The question is at which share of Pd replaced by Pt the volume per atom of Pd (fcc) reaches 15.52 Å³, within 0.02 Å³. I answer it with PBE calculations in GPAW 26.7.0. The settings open to me are 0, 25, 50, 75 and 100 %. Nothing in between can be run.

A first calculation at 100 % yields 15.65 Å³. The first run was at the end of the setting range, and its value was too high. With only one direction left, I moved to 50 %, which gave 15.44 Å³. A straight line through the last two runs reaches the target at about 69 %. The nearest available setting is 75 %, which gives 15.53 Å³. The result is within tolerance of the target, so no further runs are needed. Total: three runs.